Calculations with MACE-MPA-0, run in MACE, are used to find the biaxial strain in the (001) plane that brings the mean nearest-neighbour distance of Sn4Pb2Se3S3 (P2/m) to 2.994 Å, allowing 0.001 Å either way. Any answer has to come from a short list, since runs are available at -0.8, 0, +0.8 and +1.6 % and nowhere in between.

We begin at 0 %, which yields 2.990 Å. So far the value is too low. Since stretching a crystal usually moves its atoms apart, the next setting to try is +0.8 %, which gives 2.995 Å.

This falls within the tolerance of the target, and the search ends after two runs. Between the runs, an interpolation puts exactly 2.994 Å at about +0.640 %.